## Selecting from crystals of space group R3 by band gap

Using VASP 6.6.1 with PBE+U, we screen 8 crystals of space group R3 one by one for a band gap of 3.64 eV within 0.10 eV.

From earlier calculations, the candidates have the following volumes per atom:

| candidate | volume per atom (Å³) |
|---|---|
| Zn2SiSnO6 | 10.34 |
| HfZn2SiO6 | 10.25 |
| Mg2SiSnO6 | 10.29 |
| Mg2TiSiO6 | 9.83 |
| NiSbO3 | 11.96 |
| CoSbO3 | 12.25 |
| Mg2SiGeO6 | 9.59 |
| Mg2ZrSiO6 | 10.23 |

For crystals of space group R3, earlier results link a larger volume per atom mostly to a smaller band gap. This guides the selection.

The calculation begins with NiSbO3 and yields 1.70 eV. This is too low, so a crystal with a smaller volume per atom follows: Zn2SiSnO6 (10.34 Å³), giving 2.48 eV. To raise the result, the next candidate has a smaller volume per atom: Mg2SiGeO6 at 9.59 Å³, yielding 4.30 eV. From a straight line through the last two points, the target lies at a volume per atom near 9.86 Å³. We calculate Mg2TiSiO6 (9.83 Å³) and obtain 3.58 eV. This crystal meets the target of 3.64 eV, ending the search after four runs.